**Finding the pressure that gives NbRuW2O8 (Cmmm) a desired density**

To find out which pressure gives NbRuW2O8 (Cmmm) a density of 8.752 g/cm³, within 0.020 g/cm³, we carry out a series of PBEsol calculations in VASP. Calculations are available only at the following settings: 0, 3, 6, 9 and 12 GPa.

At 6 GPa, the first run gives 8.832 g/cm³. The value so far is too high. Since pressure raises the density, the next setting to try is 0 GPa, which gives 8.654 g/cm³. Drawing a straight line through the two most recent results, the target lies at roughly 3.3 GPa. At the nearest setting, 3 GPa, the result is 8.745 g/cm³. Since this agrees with 8.752 g/cm³ within the tolerance, the search is complete after three runs.